Here we have 11 crystals with the Heusler structure, and we want the one whose elastic constant C44 is 40.31 GPa, give or take 3.00 GPa. The elastic constant C44 of each candidate gets calculated with SevenNet-0 in SevenNet, one after the other.

So we start from what earlier calculations give for the volume per atom of each candidate:

```
candidate  volume per atom (Å³)
LiIr2Si                   12.32
VMn2Sn                    13.71
Al2CoPt                   13.03
AlFeCo2                   11.60
Mg2CdAg                   19.91
CuAg2Sn                   17.95
Mn2FeIr                   12.97
LiGa2Pt                   14.76
LiGa2Co                   12.73
HfNi2Sb                   15.45
CdFeCo2                   13.20
```

We can lean on earlier results here. For crystals with the Heusler structure, a larger volume per atom mostly comes with a lower elastic constant C44.

1. The search opens with Mg2CdAg, with an elastic constant C44 of 17.26 GPa.
2. The result lies below the target. The next candidate therefore has a smaller volume per atom, namely CuAg2Sn at 17.95 Å³, and gives 19.61 GPa.
3. Below the target. Next is HfNi2Sb, whose volume per atom is smaller at 15.45 Å³, giving 22.08 GPa.
4. This undershoots. The search turns to VMn2Sn, whose volume per atom is smaller at 13.71 Å³. The result is 74.88 GPa.
5. A straight line through the last two results puts the target at a volume per atom of about 14.85 Å³. Of the candidates left, LiGa2Pt is nearest, at 14.76 Å³, and gives 40.48 GPa.

This is the crystal that meets 40.31 GPa, and we stop.